## Search among crystals that contain sulfur for a wanted mean nearest-neighbour distance

Calculations with PBEsol in GPAW were run one candidate at a time to find which of 11 crystals that contain sulfur had a mean nearest-neighbour distance of 2.870 Å, within 0.020 Å. Before the search, the mean atomic mass of every candidate was already known. The values are listed here.

```
candidate          mean atomic mass (u)
TiCu4S4 (I-42m)                   47.81
LiVGaS4 (Imma)                    36.55
Mg3HgSe2S2 (Cmm2)                 61.95
BaCa2S3 (P-3m1)                   52.28
CdPbSeS (P4/mmm)                 107.66
GeSnTe2S2 (C2)                    85.11
Nb2S5 (I4/mmm)                    49.44
NaSr2OsS6 (Fm-3m)                 58.08
In4SeC2S (I-4)                    74.29
GeSnTeS (P4mm)                    87.75
RbBiS2 (R-3m)                     89.64
```

Among crystals that contain sulfur, earlier results indicated that the mean nearest-neighbour distance was mostly larger where the mean atomic mass was higher. The search was guided by this.

We started with NaSr2OsS6, which gave 2.540 Å.

That was too low, so a crystal with a higher mean atomic mass came next: GeSnTe2S2, whose mean atomic mass was 85.11 u. It gave 2.393 Å.

With GeSnTe2S2, the result moved away from the target although the rule of thumb suggested otherwise, so the mean atomic mass was not the only factor at work. The search continued. Since the value was too low, the next candidate had a higher mean atomic mass. This was CdPbSeS, with a mean atomic mass of 107.66 u, and it gave 2.865 Å.

This was the crystal in question, found after three runs.